The task is to find the biaxial strain in the (001) plane that puts the volume per atom of Zr2Al (I4/mcm) at 20.993 Å³, with a tolerance of 0.020 Å³. We calculate with r2SCAN, using GPAW 26.7.0. The available settings are -1, -0.5, 0, +0.5 and +1 %. There are no runs at any other setting.

The first calculation, at +1 %, yields 21.171 Å³. The value so far is too high. Since stretching a crystal usually gives it more volume, the next setting to try is +0.5 %, on the side that this points to. It gives 21.082 Å³. A straight line through the last two runs reaches the target at about 0.00 %. The nearest available setting is 0 %, which gives 20.982 Å³. That is within the tolerance, so the search stops here.

For reference, the runs just described, in the order they were carried out:

| strain (%) | volume per atom (Å³) |
|---|---|
| 1 | 21.171 |
| 0.5 | 21.082 |
| 0 | 20.982 |